BaFe2As2 (I4/mmm): solving for the biaxial strain in the (001) plane that yields a given mean nearest-neighbour distance

We want to find the biaxial strain in the (001) plane at which BaFe2As2 (I4/mmm) has a mean nearest-neighbour distance of 2.5305 Å, give or take 0.0009 Å. The runs use MACE-MPA-0 in MACE. Calculations are possible at -1.2, 0, +1.2 and +2.4 %, and at no other settings.

Running at -1.2 % first, we obtain 2.5261 Å.
The result so far is too low. Since stretching a crystal usually moves its atoms apart, the next run moves to 0 %, which gives 2.5303 Å.
At 0 % we reach 2.5303 Å, so the target is met. In all, two runs were needed.